We want a crystal with an elastic constant C12 of 64 GPa, give or take 4 GPa, from a set of 9 crystals of three elements. Each candidate gets its own PET-OMat-S calculation in UPET 0.3.1.

From earlier calculations, we already know the mean nearest-neighbour distance of every candidate. The table lists them.

| candidate | structure | mean nearest-neighbour distance (Å) |
|---|---|---|
| LaPbBi2 | P4/mmm | 3.51 |
| MgHgS2 | I-42d | 2.50 |
| BaMoS3 | P6_3/mmc | 2.64 |
| MnCdTe2 | P-3m1 | 2.95 |
| Zr5SnN8 | F-43m | 2.14 |
| B2PN | R3m | 1.69 |
| NbGa2Ni9 | P4/mmm | 2.53 |
| Sc2CS | P3m1 | 2.21 |
| Cr2BiSb | P-6m2 | 2.78 |

In earlier results for crystals of three elements, the elastic constant C12 was mostly lower where the mean nearest-neighbour distance was larger. This helps decide which candidate to try.

The first candidate is MgHgS2. Its elastic constant C12 comes out at 46 GPa. The value falls short, so we pick Sc2CS, with a smaller mean nearest-neighbour distance of 2.21 Å. Its result is 63 GPa. Found it after two runs. The search ends.